The question is at which share of I replaced by F the longitudinal speed of sound of RbI (rock salt) reaches 2.25 km/s, within 0.06 km/s, and PBEsol calculations in VASP are used to find it. Runs are only possible at 0, 25, 75 and 100 %, so the answer has to come from one of those settings.

A first calculation at 100 % comes out at 3.53 km/s.

The first run used the setting at the very end of the range, and its result was too high, so the search continued with the settings on the only side left, beginning with 25 %. It gave 2.40 km/s.

Continuing in the same direction to 0 %, since the previous step did not go far enough, gives 2.23 km/s.

That falls within the tolerance, so no further runs are needed.

An interpolation between the calculated points places exactly 2.25 km/s at about 2.9 %.